Target: an electronic permittivity of 5.3, within 0.1, among 8 crystals that contain yttrium. Each candidate is calculated with r2SCAN+D3(BJ)-ATM in the unnamed code, one after the other.

Earlier calculations give the minimum direct gap of each candidate, listed below.

| candidate | structure | minimum direct gap (eV) |
|---|---|---|
| YV2InO8 | I-4 | 2.5 |
| NaYO2 | R-3m | 5.3 |
| LuYV2O8 | I-4 | 3.1 |
| YV2AlO8 | I-4 | 2.5 |
| YScV2O8 | I-4 | 2.9 |
| Y2CdS4 | spinel | 1.6 |
| YV2GaO8 | I-4 | 2.3 |
| YAuO2 | R-3m | 3.0 |

Earlier results for crystals that contain yttrium show that those with a larger minimum direct gap mostly have a lower electronic permittivity. The search uses this to choose the next candidate.

The search starts with YV2InO8, which gives 5.0.

Since the value is below the target, a crystal with a smaller minimum direct gap is chosen next. This is YV2GaO8, at 2.3 eV, and it gives 5.4.

This crystal meets the target of 5.3, found after two runs.